A crystal with a chosen minimum direct gap among crystals of three elements

Among 11 crystals of three elements, one with a minimum direct gap of 1.596 eV is sought. The tolerance is 0.100 eV. Candidates are calculated one after the other with PBE in Quantum ESPRESSO. Earlier calculations supply the formation energy. The table gives it for every candidate.

| candidate | structure | formation energy (eV/atom) |
|---|---|---|
| YNbO4 | Imm2 | -3.06 |
| LuAlN2 | I4_1/amd | -1.37 |
| CdZnS2 | P-4m2 | -0.71 |
| Ga5In3P8 | P3m1 | -0.32 |
| LaLuO3 | R-3c | -3.51 |
| Hf3Si3N8 | P-6 | -1.14 |
| Si5GeC4 | I-4 | 0.03 |
| ZrHf2O6 | C222 | -3.24 |
| Ca4Nb2O9 | P-3m1 | -2.84 |
| LiSbF4 | R-3m | -2.35 |
| Lu2Si2O7 | C2/m | -3.26 |

The candidates are crystals of three elements. For such crystals of three elements, earlier results link a higher formation energy with a smaller minimum direct gap in most cases. The choice relies on this link. First candidate: LaLuO3. The calculation gives 4.429 eV. The result is above the target. So a crystal with a higher formation energy comes next: LuAlN2, at -1.37 eV/atom. It yields 1.399 eV. Too low. The next pick is LiSbF4, whose formation energy is lower, at -2.35 eV/atom. The result is 3.531 eV. In total, three runs were made. None produced the wanted crystal. Judging by the results and the guiding rule, the formation energy sought lies between -2.35 eV/atom and -1.37 eV/atom. No remaining candidate has a formation energy in that span. The closest value, 1.399 eV, belongs to LuAlN2.